At which share of Te replaced by Se does the density of Te (P3_121) reach 5.716 g/cm³, within 0.060 g/cm³? We answer this with calculations using rVV10 in the unnamed code. For this question, the runs are limited to 0, 16.7, 50, 83.3 and 100 %. Other settings cannot be computed here.

Our first run is at 100 %. It gives 4.898 g/cm³. Here is what we know so far: the first run used the end of the range, and its value is too low. The remaining settings all lie on one side of it. Trying 50 % next, we get 5.536 g/cm³.

We moved in the right direction, but not far enough yet. The next run is at 0 %, and it gives 5.959 g/cm³. The linear estimate from the last two runs is about 29 %. The closest setting we can use is 16.7 %, which gives 5.828 g/cm³. No setting hits the target of 5.716 g/cm³. It falls between the results for 16.7 % and 50 %, which sit next to each other, yet both miss by more than the tolerance. The nearest result comes from 16.7 %: 5.828 g/cm³. Drawing a straight line between the two gives an estimate of about 29 %.